There are 8 crystals of two elements to choose from. We want one whose Fermi velocity is 2.02 ×10⁵ m/s, within 0.10 ×10⁵ m/s, and we calculate one candidate at a time with LDA in Elk. The crystal structures were relaxed beforehand with PBE+D3(BJ), a different method from the one used for these values.

The mean atomic mass is already known for every candidate. It is listed below.

| candidate | structure | mean atomic mass (u) |
|---|---|---|
| NbTe2 | CdI2 type | 116 |
| VTe2 | CdI2 type | 102 |
| GeSe2 | CdI2 type | 77 |
| VSe2 | CdI2 type | 70 |
| ScCl | R-3m | 40 |
| WGe2 | I4/mmm | 110 |
| ZrCl | R-3m | 63 |
| WO2 | fluorite | 72 |

A trend from earlier results guides the choice. Among crystals of two elements, those whose mean atomic mass is higher mostly have a Fermi velocity that is higher.

1. First in line is WGe2. The calculated Fermi velocity is 4.71 ×10⁵ m/s.
2. Too high. To bring the value down, we move to a lower mean atomic mass. The next candidate is VSe2 with 70 u, and it gives 3.10 ×10⁵ m/s.
3. Following the straight line through the last two results leads to a mean atomic mass near 43 u. The best match left is ScCl, at 40 u. Its value is 0.91 ×10⁵ m/s.
4. The last two results define a straight line. It reaches the target at a mean atomic mass of roughly 55 u, so we take ZrCl, with 63 u. The result is 2.10 ×10⁵ m/s.

That value is near enough to the target, and we stop here with this crystal.